ZrCo2Si2 (I4/mmm): choice of biaxial strain in the (001) plane for a target density

At what biaxial strain in the (001) plane does the density of ZrCo2Si2 (I4/mmm) reach 6.54 g/cm³, within 0.02 g/cm³? Calculations with PBEsol in VASP 6.6.1 answer this. Only -2, -1, 0, +1 and +2 % can be used as settings.

At 0 %, the first result is 6.70 g/cm³. The value so far is too high. It is known that stretching a crystal usually lowers its density. The next setting is therefore +2 %. It gives 6.54 g/cm³. That is within the allowed distance from 6.54 g/cm³. The search is complete.